Here we search for the strain along [001] under uniaxial stress that gives MgZnO2 (Pmmn) a band gap of 2.675 eV, to within 0.010 eV. The calculations are done with r2SCAN, using VASP. Before we look for an answer, keep in mind that calculations can only be run at a fixed set of settings, namely 0, +1.2, +2.4 and +3.6 %.

We begin at 0 %. This first run gives 2.751 eV. With +1.2 %, the next run gives 2.676 eV. We chose this setting because the first run, made at one end of the range, gave a value that was too high, which leaves only the settings on one side. We have reached 2.675 eV within the tolerance, and the search ends here.